### Finding the share of Sn replaced by Si at which Ti4PdPt3Sn4 (P-43m) reaches a chosen mean nearest-neighbour distance

This part asks at which share of Sn replaced by Si the mean nearest-neighbour distance of Ti4PdPt3Sn4 (P-43m) comes to 2.5220 Å, with a tolerance of 0.0040 Å. To answer this, calculations were run with PBEsol in GPAW. It should be kept in mind that runs are possible only at 0, 25, 50, 75 and 100 %.

At 0 %, the first calculation gives 2.6462 Å.

Since the first result was too high and it came from the setting at the very end of the range, the search had to move in the only direction left. This led to 25 %, which gave 2.5849 Å.

Drawing a straight line through the last two results puts the target at about 51 %. The closest available setting is 50 %, and there the value is 2.5701 Å.

This moved in the right direction, but not by enough. A run further on, at 75 %, gives 2.5312 Å.

The change went the right way without reaching the target. Going further, to 100 %, gives 2.5222 Å.

This meets the target of 2.5220 Å within the tolerance, and the search ends.